The aim is to find, among 13 crystals of four elements, a crystal whose mean nearest-neighbour distance is 2.19 Å to within 0.01 Å. The mean nearest-neighbour distance was computed with PBE in CP2K 2026.2, one candidate at a time.

For all candidates, the mean atomic mass is already known. The values are given in the following table.

| candidate | mean atomic mass (u) |
|---|---|
| CsNa2BO3 (Pmmn) | 33.96 |
| ZrTiGe2O6 (R3m) | 38.03 |
| CaHf2PbO6 (Amm2) | 70.03 |
| Ge2SnS2O4 (P1) | 43.57 |
| CdCuSn2O6 (R3) | 50.94 |
| NaLaHf2O6 (P4/mmm) | 61.49 |
| In7As2P3N2 (Imm2) | 76.75 |
| Ta2Si3Ge3C2 (R3m) | 68.81 |
| Ga2SiGeO7 (Cm) | 32.01 |
| KTi2BiO6 (I-42m) | 43.98 |
| ZrZnAl2N4 (Pm) | 33.32 |
| CaVSeO2 (Amm2) | 40.40 |
| BaHf2PbO6 (I4mm) | 79.75 |

Earlier results for crystals of four elements show that those with a higher mean atomic mass mostly have a larger mean nearest-neighbour distance. We use this to guide the choice of candidates. The search begins with In7As2P3N2. Its mean nearest-neighbour distance is 2.46 Å. This is too high, so the next candidate should have a lower mean atomic mass. We chose KTi2BiO6, with a mean atomic mass of 43.98 u, which gives 2.10 Å. Fitting a straight line to the last two results gives a mean atomic mass of about 52.17 u for the target. The next candidate is CdCuSn2O6 (50.94 u), the nearest one remaining, which gives 2.11 Å. The value lies below the target. A crystal with a higher mean atomic mass is therefore next: Ta2Si3Ge3C2, whose mean atomic mass is 68.81 u. It gives 2.19 Å. This crystal satisfies the target of 2.19 Å, which ends the search.